The aim of this part of the work was to locate the biaxial strain in the (001) plane for which the mean nearest-neighbour distance of MgZnO2 (Pmn2_1) equals 1.948 Å within a tolerance of 0.001 Å. The calculations were carried out with PBEsol in VASP. Since runs are possible only at -1, -0.5, 0, +0.5 and +1 %, the answer is restricted to these values.

At +0.5 %, the initial run gives 1.950 Å. It is known that stretching a crystal usually moves its atoms apart. As the current result was too high, this pointed to -0.5 % as the next setting, and the run there gave 1.945 Å. The straight line defined by the last two results crosses the target at approximately +0.10 %, so the next run was made at 0 %, the nearest available setting. It yields 1.948 Å. This is close enough to the target of 1.948 Å to fall within the tolerance, which ended the search.